**Which strain along [11-20] under uniaxial stress gives MgSnO3 (R32) the mean nearest-neighbour distance we want**

Here's the question. At what strain along [11-20] under uniaxial stress does the mean nearest-neighbour distance of MgSnO3 (R32) reach 2.0244 Å, within 0.0003 Å? We answer it with LDA calculations in CP2K. Runs are possible at -2.4, -1.2, 0, +1.2 and +2.4 %. That's the full list.

We start at 0 %. That gives 2.0227 Å.

So far the value is too low. We know that stretching a crystal usually moves its atoms apart. So the next setting is +1.2 %. It gives 2.0236 Å.

Draw a straight line through the last two runs. It hits the target at about +2.3 %. The nearest setting we can use is +2.4 %. There we get 2.0244 Å.

This one is within the tolerance. So we are finished. It took three runs.